We run SIESTA 5.4.2 with PBE at several values of the biaxial strain in the (001) plane until the band gap of Hf3SnO8 (Amm2) lies within 0.040 eV of 2.361 eV. A relaxation with LDA precedes these calculations and fixes the structures. Runs are possible only at 0, +1.2, +2.4 and +3.6 %, and the search therefore stays within this set.

We start at 0 % and obtain 3.124 eV. The value from the first run is too high. That run used an extreme setting, so the search moves to the one side left open and tries +2.4 %. The result is 2.667 eV. A linear estimate from the last two runs places the target near +4.0 %. We run at +3.6 %, the closest setting available, and obtain 2.344 eV. With this result inside the tolerance around the target of 2.361 eV, the search concludes after three runs.